This search covers 17 crystals that contain tin. The goal is a maximum zone-centre phonon frequency without LO shift of 719.13 cm⁻¹, within 20.00 cm⁻¹. Each candidate is calculated in turn with MACE-MPA-0+D3(BJ) in MACE. For reference, the table gives the bulk modulus of all candidates. The numbers are from earlier calculations.

```
candidate	structure	bulk modulus (GPa)
TiSnSe2S2	P3m1	33
Pt2SnSe3S3	Cm	51
Ba2SrSn3O9	Cmmm	142
Sr2ZrSnO6	Amm2	143
Sn3Se2S4	P-1	38
Ce3SnO8	C2/m	186
SiSn3Se8	P-3m1	30
HfSn2S6	C2/m	46
Sc2CdSnO6	P-3m1	91
HfGeSn2O8	P2/m	195
SnSiO4	P-3m1	92
LaTaSn2O6	R-3	79
SnTeO4	Cmmm	175
Sn3N4	P6_3/m	139
PtSnSe2S2	P2/m	54
Si4SnC5	I-4m2	207
Si4SnC5	R3m	201
```

Among crystals that contain tin, a higher bulk modulus usually goes with a higher maximum zone-centre phonon frequency without LO shift. The search uses this to pick the next candidate.

The first crystal tried is SiSn3Se8, with a maximum zone-centre phonon frequency without LO shift of 339.87 cm⁻¹. The result is below the target. The next candidate should have a higher bulk modulus. That is Sn3N4, at 139 GPa, which gives 730.12 cm⁻¹. This matches the target of 719.13 cm⁻¹ within the tolerance. The search ends with this crystal.